At which pressure does the effective electron mass of SO2 (Aea2) reach 2.147 mₑ, within 0.060 mₑ? Calculations with HSE06+D3 in VASP 6.6.1 can answer this. Runs were possible at a fixed set of settings only. These were 0, 1.5, 3 and 6 GPa.

We start at 6 GPa. The result is 1.547 mₑ.

The search began at an extreme setting. The result came out too low. Only settings on one side can raise it, so 1.5 GPa is next. The new value is 2.144 mₑ.

This is close enough to the target of 2.147 mₑ. The search stops after two runs.